We want to find the pressure at which Cr2HF (P-4m2) has a net spin moment per atom of 1.37 μB, allowing a tolerance of 0.01 μB. The calculations use r2SCAN in VASP 6.6.1. Before these calculations, all structures were relaxed with PBE. We were able to run the calculations at 0, 1.5, 3 and 6 GPa, and at no other settings.

Starting at 0 GPa, we obtain 1.55 μB. With the first run at the extreme setting and its value too high, there is no room to move outward. The search proceeds with 1.5 GPa and obtains 1.52 μB. The change was in the right direction but too small, so we go on to 3 GPa and obtain 1.41 μB. Going further in the same direction, to 6 GPa, gives 1.37 μB. This is within the tolerance, and the search ends with four runs in total.

For reference, every run from the preceding steps is collected here in chronological order.

```
pressure (GPa)  net moment per atom (μB)
0                                   1.55
1.5                                 1.52
3                                   1.41
6                                   1.37
```